Biaxial strain in the (010) plane as a handle on the volume per atom of ZrMoO5 (Pm)

The goal is to find the biaxial strain in the (010) plane at which the volume per atom for ZrMoO5 (Pm) comes to 14.51 Å³, within 0.03 Å³. I ran revPBE calculations in SIESTA at several settings. The calculations can only be done at -1, -0.5, 0, +0.5 and +1 %. Any answer has to come from that set.

First run: −1 %, giving 14.00 Å³. The current value is too low, and stretching a crystal usually gives it more volume. That makes −0.5 % the sensible next step. It gave 14.13 Å³.

Drawing a straight line through the last two results puts the target at roughly +0.96 %. The closest available setting, +1 %, gives 14.52 Å³. That sits within the tolerance of the target, so no further runs are needed. Total: three runs.